The aim was to find the biaxial strain in the (0001) plane for which the minimum direct gap of GeSb2Te2S2 (R3m) equals 0.505 eV to within 0.009 eV. To this end, rVV10 calculations were run with the unnamed plane-wave code. No runs can be carried out except at 0, +1, +2 and +3 %.

At 0 %, a value of 0.640 eV was obtained in the first run.

A value above the target was obtained in the first run, which used a setting at one end of the range. The search is therefore continued on the one remaining side, with +1 %. The result is 0.571 eV.

According to a straight line through the last two runs, the target lies at about +2.0 %. The closest setting available, +2 %, gave 0.508 eV.

This lies within the tolerance, and the search is ended.

In the table below, each run described above is given in the order of execution.

| strain (%) | minimum direct gap (eV) |
|---|---|
| 0 | 0.640 |
| 1 | 0.571 |
| 2 | 0.508 |